Tuning the minimum direct gap of LaCl3 (P6_3/m) through the biaxial strain in the (0001) plane

This part of the report searches for the biaxial strain in the (0001) plane that gives LaCl3 (P6_3/m) a minimum direct gap of 6.824 eV, within 0.004 eV, based on calculations with HSE06@PBE in GPAW. All calculations were done on structures that had previously been relaxed with PBEsol. Only the settings -2.4, -1.6, -0.8 and 0 % were available for the runs.

The first run, at -1.6 %, gives 6.798 eV.

As the value so far is too low and one run gives no direction, a second calculation at -2.4 % was carried out, with the result 6.826 eV. This meets the target of 6.824 eV within the tolerance, which brought the search to an end.